Using r2SCAN+D3(BJ) in VASP, I searched for the pressure at which ZrTiS4 (P-3m1) has a volume per atom of 20.37 Å³, within 0.05 Å³. Calculations are possible at 0, 0.5, 1, 1.5 and 2 GPa only, and at no other setting.

My first run was at 0 GPa, and the result is 20.89 Å³. So far the value is too high. Since pressure lowers the volume per atom, I moved to 0.5 GPa, which gives 20.60 Å³. A straight line through the last two runs reaches the target at about 0.90 GPa. The nearest setting available is 1 GPa, which gives 20.34 Å³. The result meets the target of 20.37 Å³ within the tolerance, so the search ends after three runs.